We have been working through 13 crystals that contain cadmium to find one with a band gap of 1.478 eV, within 0.100 eV, by calculating the band gap of each candidate in turn with mBJ in VASP 6.6.1. The geometries entering these calculations come from an earlier relaxation with r2SCAN.

Below, each candidate appears with its mean atomic mass, which was available from the outset.

```
candidate            mean atomic mass (u)
CdSe3C (R-3c)                       72.27
Al3GaCd2S8 (C2)                     45.14
MgZn4CdTe6 (Cm)                     96.99
CdTe (zinc blende)                 120.00
CdCu4HgSi2O8 (Pm)                   46.96
CdPbTe2 (P3m1)                     143.70
Cd4SiGeO8 (P2/m)                    48.45
MgCdO2 (Pmmn)                       42.18
MgCdTe2 (R3m)                       97.98
Zn3CdSi2Ge2O12 (P1)                 35.10
CsCdAs3O6 (R3)                      51.46
Cd4Te2SeS (Pmm2)                   101.98
ZnCdSiGeO6 (Pc)                     37.45
```

Earlier results for crystals that contain cadmium show that those with a higher mean atomic mass mostly have a smaller band gap, and this was used to guide the choice of candidates.

The first candidate was CsCdAs3O6, whose band gap came out as 4.126 eV.

With the value above the target, we moved to CdTe, whose mean atomic mass of 120.00 u is higher, and found 1.746 eV.

Since the value lay above the target, the next candidate was CdPbTe2, which has a higher mean atomic mass of 143.70 u, and its calculation returned 1.508 eV.

That matches the target of 1.478 eV, and the search was complete.